Targeting a prescribed band gap of AlGa4As5 (I-4) via the biaxial strain in the (001) plane

Calculations with HSE06@PBE (GPAW) are used to find the biaxial strain in the (001) plane that brings the band gap of AlGa4As5 (I-4) to 1.446 eV, within 0.010 eV. Geometries were taken from a preceding r2SCAN relaxation. Calculations are available only at the following settings: 0, +0.5, +1 and +1.5 %.

At 0 %, the initial calculation yields 1.532 eV. An extreme setting was tried first. Its result was too high, which leaves only the settings on one side of it. Of these, +0.5 % is run next and gives 1.447 eV. This meets the target of 1.446 eV within tolerance, and the search stops.